We looked for the biaxial strain in the (11-20) plane at which EuZnCdP2 (P3m1) has a strain normal to the plane of −1.7 %, to within 0.2 %, using PBEsol in VASP 6.6.1. Calculations could be set up at -3, -1.5, +1.5 and +3 % and at no other settings.

The first run, at +1.5 %, gave −1.0 %.

Because a crystal that is stretched in a plane usually gets thinner across it and the last result was too high, the next setting followed directly: +3 %. Its run gave −1.8 %. That result met the target of −1.7 %, and no further runs were made.